Matching a required formation energy among crystals of space group P3m1 that contain carbon

Goal: a formation energy of 1.0334 eV/atom, within 0.0400 eV/atom, among 14 crystals of space group P3m1 that contain carbon. Candidates are run singly with rev-vdW-DF2 in VASP. Earlier calculations provide the following volumes per atom for the candidates.

| candidate | volume per atom (Å³) |
|---|---|
| NbSi7Ge4C4 | 14.91 |
| GePb3C2 | 22.94 |
| Si4GeSn2C5 | 13.99 |
| GeSnPb2C2 | 22.37 |
| Ta2Si4GeC5 | 12.57 |
| Sn2Te5SeC | 27.79 |
| HfPbSeC | 22.52 |
| Zr2Mo3Sn2C3 | 17.99 |
| SiGe4C3 | 14.87 |
| GeSn4C3 | 19.02 |
| SiGePbC | 20.43 |
| NbSnPbC | 21.93 |
| Si4GeSnC4 | 13.41 |
| Si2SnPbC2 | 16.86 |

For crystals of space group P3m1 that contain carbon, earlier results link a larger volume per atom to a higher formation energy in most cases. This trend guides which candidate comes next.

1. The search starts with GeSn4C3: formation energy is 0.7525 eV/atom.
2. GeSnPb2C2 follows, chosen for its larger volume per atom of 22.37 Å³. Result: 1.0383 eV/atom.

This is close enough to 1.0334 eV/atom. The crystal sought has been found after two runs.